## Finding the biaxial strain in the (001) plane that gives W2MoSi6 (C222) a chosen strain normal to the plane

This section describes a search: at which biaxial strain in the (001) plane does the strain normal to the plane of W2MoSi6 (C222) come to 0.369 %, within 0.070 %? The calculations were done with PET-OMAD-S+D3(BJ), using UPET. Keep in mind that calculations can be run only at -1, -0.5, +0.5 and +1 %, so the answer has to be one of these settings.

The search begins at −1 %, with a result of 0.703 %. The result so far is too high, and a crystal that is stretched in a plane usually gets thinner across it. On that basis the search continues with −0.5 %, which returns 0.352 %.

This meets the target of 0.369 % within the tolerance, so no further runs are needed. Interpolation between the runs puts exactly 0.369 % at roughly −0.524 %.